**Locating the biaxial strain in the (0001) plane at which YRu3SiSn (P-6m2) attains a prescribed volume per atom**

We ask what biaxial strain in the (0001) plane brings the volume per atom of YRu3SiSn (P-6m2) to 18.32 Å³, allowing a deviation of 0.04 Å³. The answer is sought through calculations with PBE in GPAW 26.7.0. Only the settings 0, +1.2, +2.4 and +3.6 % are open to calculation, which means that the value in question has to be located within this fixed set.

A first calculation at 0 % yields 18.06 Å³.
It is known that stretching a crystal usually gives it more volume. With the current value too low, this fixes the side on which the search must continue, and the run with +1.2 % returned 18.32 Å³.
The value is within the tolerance, so the search stops at this point.